# Adjusting the pressure to give GeSnTeS (P4/mmm) a chosen lattice parameter c

The question here is at which pressure the lattice parameter c of GeSnTeS (P4/mmm) reaches 5.71 Å, within 0.01 Å. Calculations with PBEsol in GPAW answer it. Keep in mind that we can only run the calculations at 0, 2, 4 and 6 GPa, so the answer has to be one of those settings.

The first run, at 0 GPa, gives 5.77 Å. The current result is too high, and pressure usually shortens the lattice parameters. Putting those two together, the next setting to try was 2 GPa. It gave 5.71 Å. Since this is within the tolerance, the search is finished, with two runs in total.